We want to find the strain along [0001] under uniaxial stress at which the uniaxial stress of HfTi2V2N5 (R-3m) reaches -6.20 GPa, within 0.60 GPa. To answer this, we run calculations with r2SCAN in VASP 6.6.1. Our runs are limited to the settings -1.6, -0.8, +0.8 and +1.6 %.

We start at +1.6 % and obtain 5.72 GPa. So far the result is too high. We know that more stretching needs more tensile stress. This points to +0.8 %, which yields 2.87 GPa.

We fit a straight line to the last two runs and find the target at roughly -1.75 %. Running at -1.6 %, the nearest available setting, gives -6.17 GPa. This meets the target of -6.20 GPa within the tolerance, and the search finishes after three runs.